ReW2 (Fmmm): adjusting biaxial strain in the (001) plane to reach a set density

To find the biaxial strain in the (001) plane at which the density of ReW2 (Fmmm) comes to 20.19 g/cm³ within 0.03 g/cm³, we ran PBEsol calculations in VASP. Runs were only possible at -1, 0, +1 and +2 %.

The search began at 0 %. The result was 19.96 g/cm³.

Because stretching a crystal usually lowers its density and the last result was too low, the next setting followed directly: -1 %. Its run gave 20.19 g/cm³.

This was close enough to 20.19 g/cm³, which ended the search after two runs.